**Finding the thickness of a film with (100) faces that gives Si3GeC2 (I-4m2) a target surface energy**

At which thickness of a film with (100) faces does the surface energy of Si3GeC2 (I-4m2) reach 1.139 J/m², within 0.020 J/m²? Calculations with PBE in VASP answer this. Each run must use one of the following settings: 4.9, 6.6, 8.2 and 9.8 Å.

The search starts at 9.8 Å with a result of 0.970 J/m². Result of the first run, at the edge of the range: too low. The search therefore moves to the only side left and runs 8.2 Å, obtaining 1.136 J/m². The result lies within the tolerance of the target, and the search stops after two runs.